Here, 8 crystals that contain cadmium are candidates. One of them should have a minimum direct gap of 4.60 eV, within 0.10 eV. The candidates are calculated one by one with HSE06@PBE, using GPAW 26.7.0. For the structures, an earlier relaxation with PBEsol was used. The table below gives the known mean atomic mass of every candidate.

```
candidate          mean atomic mass (u)
CsCdN3O6 (R3)                     34.85
Nb2ZnCdS7 (C2)                    53.46
ZnAl3GaCdO8 (R3m)                 32.60
Zn5CdO6 (P3m1)                    44.61
Zn3CdO4 (Amm2)                    46.57
CdS (NiAs type)                   72.23
Cd3SeS2 (I-4m2)                   80.05
Zn6CdHgS8 (P3m1)                  60.11
```

Earlier results are available for crystals that contain cadmium. They show that those with a higher mean atomic mass mostly have a smaller minimum direct gap, and the candidates are chosen accordingly.

The search begins with Nb2ZnCdS7. It gives 1.65 eV.

The result is too low. A lower mean atomic mass is therefore sought. CsCdN3O6 is chosen (34.85 u), and it gives 4.15 eV.

This is too low. So a crystal with a lower mean atomic mass is taken next: ZnAl3GaCdO8, with 32.60 u. It gives 4.56 eV.

The crystal sought has therefore been found.